Calculations with PBEsol (SIESTA 5.4.2) were run on one candidate after the other to find which of 13 crystals that contain manganese has a formation energy of -0.673 eV/atom, with a tolerance of 0.070 eV/atom. For reference, the table below lists the mean nearest-neighbour distance of all candidates, taken from earlier calculations.

```
candidate   structure  mean nearest-neighbour distance (Å)
Li2Mn3Te4          Cm                               2.7215
MnCu3            Cmmm                               2.5394
CaMgMn2Bi4       Pmm2                               2.9951
CsMn2P2        I4/mmm                               2.5168
LaMnAg2        P4/mmm                               2.8820
MnRuSn4          I422                               2.7782
MnFePd2         I-4m2                               2.6468
MnZn3            Cmmm                               2.6285
MgMnO3         I4/mcm                               1.9190
Mn2CrS3          C2/m                               2.3882
MnMoS3         P2_1/m                               2.2978
MnZnO2       I4_1/amd                               2.1328
MnInCdCu         P4mm                               2.7497
```

Among crystals that contain manganese, a larger mean nearest-neighbour distance has mostly gone with a higher formation energy in earlier results, and the choice of candidates follows this trend.

The first candidate is MnRuSn4, with a calculated formation energy of -0.126 eV/atom.

As the value is above the target, MnCu3 is chosen next for its smaller mean nearest-neighbour distance of 2.5394 Å, and it gives 0.151 eV/atom.

The result for MnCu3 moved away from the target, contrary to the rule of thumb, so the mean nearest-neighbour distance is evidently not all that counts. As the value is above the target, MnZnO2 is chosen next for its smaller mean nearest-neighbour distance of 2.1328 Å, and it gives -1.528 eV/atom.

Joining the last two results by a straight line gives an estimated mean nearest-neighbour distance of about 2.3399 Å, and MnMoS3, with 2.2978 Å, is the closest candidate left. Its result is -0.891 eV/atom.

Next, Mn2CrS3 is chosen, since its mean nearest-neighbour distance of 2.3882 Å lies nearest to 2.3543 Å, where a straight line through the last two results meets the target. It gives -0.704 eV/atom.

Hence this crystal is the one being looked for, and no further candidates need to be examined.